### Selecting among crystals of space group P-4m2 by band gap

To find which of 11 crystals of space group P-4m2 has a band gap of 4.14 eV within 0.20 eV, candidates are calculated singly with HSE06 in VASP 6.6.1. Structures used here come from an earlier relaxation with r2SCAN.

The table lists the known mean atomic mass of every candidate.

<table>
<tr><th>candidate</th><th>mean atomic mass (u)</th></tr>
<tr><td>Hf3WO8</td><td>71</td></tr>
<tr><td>LuYNi2Sb2</td><td>104</td></tr>
<tr><td>MgCdSe2</td><td>74</td></tr>
<tr><td>ScTaO4</td><td>48</td></tr>
<tr><td>Ga3BP2N2</td><td>39</td></tr>
<tr><td>Ti2CuSb3</td><td>87</td></tr>
<tr><td>TlCuSe2</td><td>106</td></tr>
<tr><td>Ga3AsP2</td><td>58</td></tr>
<tr><td>Ge3Sn</td><td>84</td></tr>
<tr><td>Cd2TeS</td><td>96</td></tr>
<tr><td>Ca2SeS</td><td>48</td></tr>
</table>

For crystals of space group P-4m2, earlier results link the mean atomic mass to the band gap: where the mean atomic mass is higher, the band gap is mostly smaller. The choice of candidates follows this. The search starts with Ga3AsP2, which gives 2.03 eV. The result falls short of the target. ScTaO4, whose mean atomic mass is lower at 48 u, follows and gives 4.12 eV. This is the crystal sought. The search took two runs.